# Tuning the electron affinity of WTeSe (single layer) by varying the biaxial strain in its plane

The task is to find the biaxial strain in its plane at which WTeSe (single layer) has an electron affinity of 3.94 eV, within 0.02 eV. The calculations are carried out with r2SCAN+rVV10 in VASP 6.6.1. The geometries come from an earlier relaxation with PBEsol. The runs are restricted to -2.4, -1.2, 0, +1.2 and +2.4 %, and no other settings can be used.

At -1.2 %, the first calculation gives 3.53 eV. Since the value is too low and one run cannot indicate the direction, we try +1.2 % next. This gives 3.77 eV. A linear estimate from the last two runs puts the target at about +2.9 %. The nearest setting we can use is +2.4 %, giving 3.94 eV. As this falls within the tolerance, we stop the search, having made three runs in total.